### Biaxial strain in the (001) plane as a route to a target mean nearest-neighbour distance in ErZnPb (half-Heusler)

For ErZnPb (half-Heusler), the aim is a mean nearest-neighbour distance of 2.8987 Å, within 0.0040 Å, and the biaxial strain in the (001) plane needed for it is sought through calculations with PBEsol in VASP 6.6.1. Runs could be performed at -3, -1.5, 0, +1.5 and +3 % and at no other settings.

The search begins at 0 %, which gives 2.8792 Å. Here the value was too low, and stretching a crystal usually moves its atoms apart. The next setting chosen on that basis was +1.5 %, giving 2.8992 Å. The result falls within the tolerance, which concluded the search.